## Screening nitrogen-doped crystals by substitution energy

The search covers 10 nitrogen-doped crystals, looking for a substitution energy of 4.7 eV give or take 0.2 eV. Each candidate is calculated in turn, with SevenNet-l3i5 in SevenNet. The table lists the change in volume per atom for each candidate, taken from earlier calculations.

| candidate | crystal structure | defect | change in volume (%) |
|---|---|---|---|
| Ta2NbC3 | P-3m1 | N-doped, cell of 24 atoms | -0.3 |
| SrPd3O4 | Pm-3n | N-doped, cell of 32 atoms | -0.2 |
| Ba2CuO3 | Immm | N-doped, cell of 30 atoms | 0.5 |
| GeO2 | P4_2/mnm | N-doped, cell of 24 atoms | 0.4 |
| YAuO2 | P6_3/mmc | N-doped, −1.5% biaxial strain in the (0001) plane, cell of 32 atoms | 0.2 |
| Si2GeSnC2 | P3m1 | N-doped, cell of 36 atoms | -0.1 |
| Sr2ZrHfO6 | I4/m | N-doped, cell of 40 atoms | 0.6 |
| TiIrO4 | Pmmm | N-doped, cell of 24 atoms | 0.1 |
| In5AgSe4S4 | P-42m | N-doped, cell of 28 atoms | -3.0 |
| Si3GeO8 | Cmmm | N-doped, cell of 24 atoms | 1.4 |

In earlier results for nitrogen-doped crystals, the substitution energy was mostly higher where the change in volume per atom was larger. This rule, limited to nitrogen-doped crystals, informs the selection. Starting with N-doped Ta2NbC3, the result is -0.8 eV. Below the target, so the search moves to a larger change in volume per atom. N-doped Si3GeO8, with 1.4 %, gives 4.8 eV. The crystal matches the target of 4.7 eV, so no further crystals need checking.